The aim is to find the share of Si replaced by In that brings the lattice parameter c of PtSi (Pnma) to 6.1679 Å, within a tolerance of 0.0200 Å. The calculations are carried out with SevenNet-l3i5 in SevenNet 0.13.0. Only the settings 0, 6.25, 12.5 and 25 % were available for the calculations.

Starting at 6.25 %, the calculation yielded 6.0597 Å. As the value is too low and the direction is not yet known, a second point was calculated at 25 %. The result was 6.4099 Å.

According to a linear estimate based on the last two runs, the target lies at about 12.0 %. The nearest possible setting is 12.5 %, and it gave 6.1705 Å. The result agrees with the target of 6.1679 Å within the tolerance, so no further runs are needed. The search took three runs.